Using GPAW 26.7.0 with r2SCAN, we search for the strain along [100] under uniaxial stress at which the band gap of ZnPt3O6 (Cmmm) comes to 0.44 eV within 0.01 eV. Runs are only possible at the following settings: 0, +0.5, +1 and +1.5 %.

Our first run is at +0.5 % and gives 0.48 eV.

The value is above the target. One run alone cannot tell us the direction, so we try +1 % next and obtain 0.44 eV.

The result falls within the tolerance, which completes the search in two runs.